### Finding the biaxial strain in the (0001) plane that gives AlN (wurtzite) a chosen mean nearest-neighbour distance

For AlN (wurtzite), the mean nearest-neighbour distance is to reach 1.910 Å, within 0.001 Å. The biaxial strain in the (0001) plane needed for this is found with PBE calculations in VASP. Runs are available only at -0.75, 0, +0.75 and +1.5 %.

The search starts at 0 %. This gives 1.901 Å. So far the value is too low. It is known that stretching a crystal usually moves its atoms apart. The search therefore moves to +1.5 %, which gives 1.917 Å. By a linear estimate from the last two runs, the target lies at about +0.84 %. The next run is at +0.75 %, the closest setting. It gives 1.910 Å. With this, the target is reached. Three runs were needed in total.

The table below lists all runs in the order in which they were made.

```
strain (%)	mean nearest-neighbour distance (Å)
0	1.901
1.5	1.917
0.75	1.910
```